## Searching crystals of the CsCl type for a target elastic constant C12

Here we go through 17 crystals of the CsCl type, calculating the elastic constant C12 of one at a time with PET-MAD-S 1.6 in UPET, until one reaches 135 GPa within 6 GPa.

The mean nearest-neighbour distance of each candidate is known from previous calculations and is given in the table.

| candidate | mean nearest-neighbour distance (Å) |
|---|---|
| AlIr | 2.5961 |
| TiOs | 2.6753 |
| AlNi | 2.4793 |
| ScCu | 2.8085 |
| AlPd | 2.6426 |
| ZnIn | 2.9720 |
| InI | 3.6597 |
| TlI | 3.6866 |
| ZnNi | 2.4646 |
| YCd | 3.2369 |
| TiZn | 2.7098 |
| CaPd | 3.0317 |
| YZn | 3.0902 |
| YAu | 3.1168 |
| OsSi | 2.5382 |
| ThAs | 3.1507 |
| YHg | 3.2180 |

The choice is guided by a trend seen in earlier results for crystals of the CsCl type: a larger mean nearest-neighbour distance mostly means a lower elastic constant C12. The search begins with ZnIn. Its calculated elastic constant C12 is 65 GPa. This is too low, so we go to a crystal with a smaller mean nearest-neighbour distance: ZnNi, whose mean nearest-neighbour distance is 2.4646 Å. It gives 151 GPa. A linear estimate from the last two results places the target near a mean nearest-neighbour distance of 2.5590 Å. The closest remaining candidate is OsSi, with 2.5382 Å. It gives 167 GPa. With OsSi, we moved away from the target, which the rule of thumb did not predict. The mean nearest-neighbour distance alone does not decide the outcome. The search continues. Since the value is too high, we move to TiZn, which has a larger mean nearest-neighbour distance (2.7098 Å). The result is 109 GPa. Linear estimation from the last two results points to a mean nearest-neighbour distance of about 2.6329 Å. Next is AlPd, closest at 2.6426 Å, giving 133 GPa. So this is the crystal that matches the target of 135 GPa, and the search ends.